Selecting a crystal with a prescribed maximum zone-centre phonon frequency without LO shift from crystals that contain lead

To find a maximum zone-centre phonon frequency without LO shift of 794 cm⁻¹ within 30 cm⁻¹ among 11 crystals that contain lead, the candidates are calculated one by one with MACE-MPA-0 in MACE. The following table reports the bulk modulus of each candidate from earlier calculations.

<table>
<tr><th>candidate</th><th>bulk modulus (GPa)</th></tr>
<tr><td>NbSnPb2O6 (P4/mmm)</td><td>132.9</td></tr>
<tr><td>MgMoPb2O6 (C2/m)</td><td>129.6</td></tr>
<tr><td>Sn2Pb2Te3Se (Pmmm)</td><td>38.9</td></tr>
<tr><td>SiGe2Pb (R3m)</td><td>47.3</td></tr>
<tr><td>Ag2PbTe3 (Cc)</td><td>34.8</td></tr>
<tr><td>GePb4 (R-3m)</td><td>29.3</td></tr>
<tr><td>SiGePb (P3m1)</td><td>49.3</td></tr>
<tr><td>CsPbCl3 (cubic perovskite)</td><td>21.4</td></tr>
<tr><td>ZrTi2Pb3O9 (Cmm2)</td><td>68.0</td></tr>
<tr><td>Ce2CdPt2Pb (Cm)</td><td>63.6</td></tr>
<tr><td>PbSb2O6 (R-3m)</td><td>102.1</td></tr>
</table>

For crystals that contain lead, earlier results indicate that the bulk modulus and the maximum zone-centre phonon frequency without LO shift mostly rise together: a higher bulk modulus tends to accompany a higher maximum zone-centre phonon frequency without LO shift. The choice of candidates follows this.

1. For CsPbCl3, the first candidate, the calculation gives 105 cm⁻¹.
2. This result is too low, so the next candidate has a higher bulk modulus: PbSb2O6, with 102.1 GPa. It gives 778 cm⁻¹.

With this result the search for a crystal matching 794 cm⁻¹ is complete.